Which of 9 crystals of three elements has a volume per atom of 12.2 Å³, within 0.4 Å³? We calculate the volume per atom for one candidate at a time. Each run uses r2SCAN in the unnamed code. For all candidates, the mean atomic mass is known in advance. It is listed below.

| candidate | mean atomic mass (u) |
|---|---|
| Hf3CN2 (I4/mmm) | 95.9 |
| TaPO5 (P4/nmm) | 41.7 |
| TaIrO4 (P2_1/c) | 72.9 |
| HfTiSi (P4/nmm) | 84.8 |
| Lu2SeS (P4/mmm) | 115.2 |
| MgSnN2 (R3m) | 42.8 |
| Sr3Hf2O7 (I4/mmm) | 61.0 |
| PtRhPb4 (I422) | 187.8 |
| Ta3NbN2 (P3m1) | 110.6 |

Earlier results for crystals of three elements show a trend. Those with a higher mean atomic mass mostly have a larger volume per atom. We use this to choose the next candidate. We start with Sr3Hf2O7. The result is 14.7 Å³. The result is above the target. The next candidate should have a lower mean atomic mass. We take TaPO5, whose mean atomic mass is 41.7 u. It gives 11.9 Å³. This crystal meets the tolerance. The search ends after two runs.